A crystal with a given Young's modulus among crystals that contain nitrogen

Among 10 crystals that contain nitrogen, one with a Young's modulus of 141.3 GPa (tolerance 10.0 GPa) is sought. Each candidate is calculated in turn with PBEsol in VASP. Each candidate's volume per atom, taken from earlier calculations, is listed below.

| candidate | structure | volume per atom (Å³) |
|---|---|---|
| V6PN2 | P-31m | 11.62 |
| Sr2BIN2 | R-3m | 22.77 |
| Lu3GaN4 | Pm-3m | 12.37 |
| Y3InN4 | Cmmm | 13.91 |
| AlN | P6_3/mmc | 9.77 |
| B4P3N | Cm | 10.11 |
| ZrPN3 | Amm2 | 14.50 |
| Ga3As2N | Cmc2_1 | 18.05 |
| MgSiN2 | I-42d | 10.61 |
| ZrNb2CN2 | Immm | 11.29 |

For crystals that contain nitrogen, earlier results link a larger volume per atom mostly to a lower Young's modulus. The next candidate is picked accordingly. Start with Y3InN4: 260.8 GPa. Above the target, so a larger volume per atom is needed: Ga3As2N, at 18.05 Å³, gives 138.3 GPa. This matches 141.3 GPa within the tolerance, so this crystal is the one looked for.